Calculations with SevenNet-l3i5 in SevenNet were used to determine the biaxial strain in the (001) plane at which the volume per atom of KLaZr2O6 (I-42m) reaches 14.8 Å³, within 0.1 Å³. No settings other than -2.4, -1.2, 0, +1.2 and +2.4 % were considered in the calculations.

The first run, at 0 %, gives 14.3 Å³.

The next run used +2.4 %, which gave 14.8 Å³. This setting was chosen on the side indicated by physics, since stretching a crystal usually gives it more volume and the preceding value was too low.

The target 14.8 Å³ is thereby reached within the tolerance, and no further runs were made.